**Which of the films that contain silver has the wanted electron affinity**

Search over 9 films that contain silver for an electron affinity of 3.76 eV, within 0.09 eV. Method: PBE. Program: CP2K. One candidate per run. The crystal structures come from an earlier relaxation with PBEsol.

Known band gap, taken from earlier calculations, per candidate:

| candidate | crystal structure | film | band gap (eV) |
|---|---|---|---|
| YAgTe2(100) | P-42_1m | 13.8 Å | 0.9 |
| GaAgO2(11-20) | P3m1 | 6.3 Å | 0.8 |
| Hf2AgN3(11-20) | R-3m | 9.8 Å | 1.8 |
| TiAg4S4(100) | I-42m | 5.9 Å | 1.3 |
| KY2AgO4(010) | C2/m | 6.8 Å | 2.6 |
| Na3Ag2Cl5(010) | Immm | 8.3 Å | 2.2 |
| ScAgS2(11-20) | R3m | 7.4 Å | 1.7 |
| AlAgS2(11-20) | P3m1 | 15.7 Å | 1.6 |
| AgP2(001) | P2_1/c | 14.2 Å | 0.3 |

For films that contain silver, earlier results indicate that the electron affinity is mostly smaller where the band gap is larger. The search uses this to decide which candidate to try.

1. The search starts with GaAgO2(11-20). The result is 5.26 eV.
2. That is too high. So the next candidate has a larger band gap: ScAgS2(11-20), with 1.7 eV. It gives 3.99 eV.
3. A straight line through the last two points meets the target near a band gap of 1.9 eV. Among those left, Hf2AgN3(11-20) is nearest with 1.8 eV. Its result is 2.63 eV.

Status: no match. Expected band gap range: 1.7 eV to 1.8 eV, from the results so far and the search rule. Untried candidates in this range: none. Closest result: ScAgS2(11-20), with 3.99 eV.